**Selection among crystals that contain germanium by longitudinal speed of sound**

Among 13 crystals that contain germanium, we seek a crystal whose longitudinal speed of sound equals 6.9 km/s to within 0.2 km/s. Candidates are calculated one after the other with PET-OMAD-S, using UPET 0.3.1.

For each candidate, the table below gives the mean nearest-neighbour distance obtained in previous calculations.

\begin{tabular}{lrr}
\hline
candidate & structure & mean nearest-neighbour distance (Å) \\
\hline
Si3Ge & P-4m2 & 2.3658 \\
SrGeTeS6 & P-31c & 2.4492 \\
LaAlGe & I4\_1md & 2.7309 \\
SiGe & Imm2 & 2.3768 \\
WMoSi2Ge2 & Cmmm & 2.6264 \\
Pd3PtSiGe3 & Imm2 & 2.5187 \\
Cs4GeSnICl11 & Cm & 2.6774 \\
PdSiGe & P31m & 2.4637 \\
Hf4Ni4GeSn3 & P-43m & 2.5739 \\
WMoSi2Ge2 & Cm & 2.6198 \\
Si2Ge & P3m1 & 2.3736 \\
Si7GeC2 & Cm & 2.0112 \\
CsGeBr3 & R3m & 2.8497 \\
\hline
\end{tabular}

Within crystals that contain germanium, those with a larger mean nearest-neighbour distance have in earlier results mostly shown a lower longitudinal speed of sound. The next candidate is chosen with this in mind.

The first candidate is Si2Ge, whose longitudinal speed of sound comes out as 6.5 km/s. The result falls short of the target. The next candidate is therefore Si3Ge, whose mean nearest-neighbour distance is smaller at 2.3658 Å. Its result is 6.8 km/s. This is the crystal that was looked for, and the search stops here.